# Screening crystals that contain gallium by band gap

Among 12 crystals that contain gallium, I looked for one with a band gap of 3.1 eV to within 0.1 eV, running RPBE+D3 in GPAW on one candidate after the other. All geometries come from an earlier relaxation with PBEsol.

Here is the mean atomic mass for all candidates, which was known beforehand.

```
candidate,structure,mean atomic mass (u)
GaInSb2,P3m1,107.02
GaAlN2,Cm,31.18
Ga2In2SbAs3,Cm,89.45
GaIn2P3,Imm2,65.38
AlGa3As3P,Pm,61.49
Ga3SbAs2,C222_1,80.13
AlGa3BiAs3,Pm,83.74
Al5Ga2InAs6P2,Pm,56.29
Ga3SbAs2,I-4m2,80.13
Ga2O3,R-3c,37.49
Al3Ga2In3As6P2,Pm,67.27
Ga3SbAs2,C222,80.13
```

In earlier results for crystals that contain gallium, the mean atomic mass and the band gap mostly move in opposite directions. A higher mean atomic mass therefore points to a smaller band gap, and that guides the choice.

Starting with GaIn2P3, the calculated band gap is 1.0 eV. That is too low, so the next pick has a lower mean atomic mass: GaAlN2, with 31.18 u. It gives 3.1 eV. The value is acceptably close to 3.1 eV, which makes this crystal the answer.